Setting the volume per atom of ZrHfMo4 (F-43m) by adjusting the pressure

Target: a volume per atom of 17.664 Å³ for ZrHfMo4 (F-43m), within 0.060 Å³. The pressure is varied in MACE-MPA-0 runs with MACE. Calculations can be done at 0, 5, 10 and 15 GPa and at no other settings.

A first run at 0 GPa yields 18.101 Å³.

Because pressure lowers the volume per atom, a value that is too high points to 5 GPa as the next setting. It gives 17.646 Å³.

This meets the target of 17.664 Å³ within tolerance, and no further runs are needed.

An interpolation between runs gives about 4.80 GPa for exactly 17.664 Å³.